# Finding the pressure that gives YTaO4 (P-4m2) the density we want

The question here is simple: which pressure gives YTaO4 (P-4m2) a density of 8.72 g/cm³, to within 0.02 g/cm³? We answer it step by step with LDA calculations in VASP. Runs are possible at 0, 2.5, 5, 7.5 and 10 GPa, and at no other settings in between or beyond these.

A first run at 0 GPa returns 8.42 g/cm³. With the value currently too low, we can use the fact that pressure raises the density. This points us to 5 GPa, which gives 8.62 g/cm³.

Using a linear estimate based on the last two runs, the target should lie at about 7.5 GPa. We try 7.5 GPa, the nearest available setting, which gives 8.71 g/cm³. This is near enough to 8.72 g/cm³, so we stop after three runs.